### Solution sheet: degree of spin polarisation near the Fermi level of crystals that contain cobalt

The candidates are 9 crystals that contain cobalt. The goal is a degree of spin polarisation near the Fermi level of 71 %, within 2 %. We calculate the degree of spin polarisation near the Fermi level of one candidate after another, with rSCAN in VASP. The geometries used here were relaxed with another method, r2SCAN.

The table below gives the known mean atomic mass of each candidate.

```
candidate,structure,mean atomic mass (u)
CoCu,NiAs type,61.24
LaCoO3,cubic perovskite,49.17
FeCoNiPt,P4mm,92.14
Fe5Co2Ni2Pt,P4mm,70.96
CoNi,NiAs type,58.81
CoNi2Ir3Si3,P3m1,93.03
CoRu,NiAs type,80.00
CdCoO2,P4/mmm,50.84
Co2Ni,CdI2 type,58.85
```

The rule for crystals that contain cobalt is simple. A higher mean atomic mass mostly comes with a lower degree of spin polarisation near the Fermi level. So mean atomic mass guides the search.

The calculation for CoCu comes first. It gives a degree of spin polarisation near the Fermi level of 48 %. Below the target. The next candidate, LaCoO3, has a lower mean atomic mass of 49.17 u. It gives 81 %. From the last two results, a straight line points to a mean atomic mass near 52.83 u. CdCoO2 is nearest among the rest, at 50.84 u. It gives 92 %. The rule of thumb did not hold for CdCoO2. Its result moved away from the target. The mean atomic mass is not all that counts. The search goes on. As the last value lies above the target, Co2Ni, with a higher mean atomic mass of 58.85 u, follows. It yields 70 %. This crystal fits. The search stops here.